Here we look for the biaxial strain in its plane at which the band gap of Ge2Sn2P2IBr (single layer) equals 1.030 eV, within 0.010 eV, based on PW91 calculations in FLEUR. Before these calculations, all structures had been relaxed with PBEsol. Runs are available only at the following settings: -1.5, -0.75, 0 and +1.5 %.

The first calculation is done at -1.5 % and comes out at 0.815 eV. Since the first value, taken at one end of the available settings, was too low, the remaining candidates all lie on a single side. Next comes 0 %, and it gives 0.969 eV. The last step went the right way but not far enough, so the next run goes further, to +1.5 %. It gives 1.033 eV. That is within the tolerance of the target, so the search ends after three runs in total.